## Determination of the strain along [11-20] under uniaxial stress at which ZrTaN2 (P-6m2) attains a specified mean nearest-neighbour distance

The aim is to find the strain along [11-20] under uniaxial stress at which ZrTaN2 (P-6m2) has a mean nearest-neighbour distance of 2.2238 Å, to within 0.0008 Å. Calculations were performed with PBE using VASP. The search is restricted to the computed settings, namely -2.25, -1.5, -0.75 and 0 %.

The first run, at 0 %, gives 2.2338 Å. As stretching a crystal usually moves its atoms apart, and the value obtained so far was too high, the search continued with -1.5 %. The result was 2.2235 Å. The target is reached at -1.5 %, where the result is 2.2235 Å, after two runs. An interpolation between the runs places the exact value of 2.2238 Å near -1.456 %.